This entry records the search for the biaxial strain in the (001) plane at which the mean nearest-neighbour distance of Al4As3P (Amm2) reaches 2.433 Å, within 0.001 Å. Each run is a PBEsol calculation performed in VASP. Calculations are available only at the following settings: 0, +0.75, +1.5 and +2.25 %.

At 0 %, the initial calculation yields 2.417 Å. So far the result is too low. It is known that stretching a crystal usually moves its atoms apart. The search therefore moves to +1.5 %, which yields 2.429 Å. A linear estimate based on the last two results places the target near +2.00 %. The closest setting that can be used is +2.25 %, and it yields 2.435 Å. Between the neighbouring settings +1.5 % and +2.25 % the result passes the target of 2.433 Å, but neither setting comes within the tolerance. The setting +2.25 % gives the closest value, 2.435 Å. Interpolating linearly, the target would be reached at roughly +2.00 %.